At which strain along [100] under uniaxial stress does the transverse strain of CdSn5O6 (Cm) come to -0.106 %, within 0.020 %? We answer this with calculations using PBE+D3(BJ) in Quantum ESPRESSO. The settings available for the runs were -1.5, -0.75, +0.75 and +1.5 %, and no others.

At -0.75 %, the first calculation gives 0.103 %. The value so far is too high. Since a crystal that is stretched in one direction usually shrinks across it, the next setting should lie on the side that corrects this, so we try +1.5 %, which gives -0.216 %. From the last two runs, a linear estimate gives about +0.72 %. We take the nearest available setting, +0.75 %, and obtain -0.102 %. Since the result now agrees with the target within the tolerance, no further runs are needed.